**NaNbO3 (R3c): choosing the strain along [0001] under uniaxial stress to reach a given volume per atom**

Calculations with Quantum ESPRESSO at the PBE level were used to find the strain along [0001] under uniaxial stress for which the volume per atom of NaNbO3 (R3c) lies within 0.01 Å³ of 12.27 Å³. I could run the calculations only at the following settings: -1.5, -0.75, 0, +0.75 and +1.5 %.

My first calculation was made at +1.5 % and gave 12.42 Å³. It is known that stretching a crystal usually gives it more volume. Because the current value was too high, this pointed to 0 % as the next setting, and the run there gave 12.32 Å³. A straight line through the last two runs reaches the target at about −0.75 %. The nearest available setting is −0.75 %, and it gave 12.26 Å³. This falls within the tolerance, and the search was complete.